At which share of N replaced by As does the lattice parameter b of GaInN2 (Pmc2_1) come to 6.63 Å, within 0.07 Å? We answer this with PET-MAD-S 1.6 calculations in UPET. The search is limited to the settings 0, 25, 50, 75 and 100 %.

The first run is at 100 %. It gives 7.21 Å. An extreme setting was tried first. The value there is too high. Only one direction is left open. Setting 75 % is run next. It yields 6.90 Å.

From the last two runs, a straight line gives about 53 %. We take 50 %, the nearest setting. It returns 6.58 Å. The result is close enough to 6.63 Å. No further run is needed.

Below is the complete list of runs, in the order in which they were done.

```
share replaced (%)  b (Å)
100                  7.21
75                   6.90
50                   6.58
```